The task is to find, among 12 films that contain gallium, a crystal whose surface energy is 1.042 J/m², with a tolerance of 0.060 J/m². Each candidate is calculated in turn using PET-MAD-S 1.6+D3(BJ) in UPET 0.3.1.

Each candidate's mean nearest-neighbour distance, known from earlier work of this kind, is given in the table that follows.

| candidate | crystal structure | film | mean nearest-neighbour distance (Å) |
|---|---|---|---|
| AlGa3As3P(11-20) | R3m | 4.0 Å | 2.3629 |
| AlGa2P3(100) | I-4m2 | 5.8 Å | 2.3258 |
| Al2Ga3InSb6(010) | Cm | 13.1 Å | 2.6557 |
| GaInP2(11-20) | P3m1 | 6.0 Å | 2.3779 |
| AlGaInSb3(100) | Imm2 | 8.9 Å | 2.6768 |
| GaInN2(10-10) | R-3m | 3.6 Å | 2.0260 |
| AlGaSbP(11-20) | R3m | 8.3 Å | 2.4141 |
| GaInSb2(11-20) | R3m | 6.8 Å | 2.6811 |
| Al2GaInN4(010) | Cm | 8.1 Å | 1.8829 |
| Al4GaAsP4(11-20) | R3m | 7.8 Å | 2.3363 |
| GaIn4As5(100) | Imm2 | 8.6 Å | 2.5471 |
| AlGa2SbP2(11-20) | P3m1 | 6.1 Å | 2.3888 |

For films that contain gallium, previous results indicate that the surface energy is mostly lower where the mean nearest-neighbour distance is larger. The search makes use of this when choosing the next crystal.

Starting with AlGaSbP(11-20), we obtain a surface energy of 0.785 J/m². The result is below the target. We therefore move to a smaller mean nearest-neighbour distance and take AlGa2P3(100) (2.3258 Å), which gives 1.129 J/m². From the last two results, a straight line suggests a mean nearest-neighbour distance of about 2.3481 Å. The remaining candidate closest to this is Al4GaAsP4(11-20) (2.3363 Å), giving 1.079 J/m². The result fits the target, so this is the crystal in question. In all, three runs were made.